**Matching of a target effective hole mass within a set of crystals of three elements**

The task is to identify which of 11 crystals of three elements has an effective hole mass of 0.64 mₑ within 0.05 mₑ. Candidates are calculated one after another with PBE, using VASP 6.6.1. Values of minimum direct gap from earlier calculations are given below for all candidates.

| candidate | minimum direct gap (eV) |
|---|---|
| Ti2SiN4 (I-42d) | 1.24 |
| CsAu3O2 (P-3m1) | 2.00 |
| La2TeS2 (P-3m1) | 2.17 |
| Al6As5P (P3m1) | 1.65 |
| MgSnN2 (I-42d) | 0.98 |
| Ga3InN4 (Pm) | 0.82 |
| AlInS3 (C2/m) | 0.90 |
| Al6BiSb5 (P-4m2) | 0.90 |
| LiAlF4 (R-3m) | 6.81 |
| In8AsP7 (Cm) | 0.30 |
| Ag3IBr2 (P-3m1) | 0.79 |

In earlier results for crystals of three elements, the minimum direct gap and the effective hole mass mostly increase together. This relation, limited to crystals of three elements, served as a guide in the search.

The calculation for Ag3IBr2, chosen as the first candidate, gives 0.52 mₑ. As the value falls short of the target, a candidate with a larger minimum direct gap is chosen, namely MgSnN2 (0.98 eV), which yields 0.34 mₑ. For MgSnN2, the deviation from the target increased rather than decreased, indicating that the minimum direct gap does not fully account for the result. The search proceeds nonetheless. A crystal with a larger minimum direct gap is required because the result lies below the target. CsAu3O2, with a minimum direct gap of 2.00 eV, is calculated next and gives 0.65 mₑ. This is within the tolerance of the target, 0.64 mₑ, and this crystal is therefore identified as the one sought. The search ended after three runs.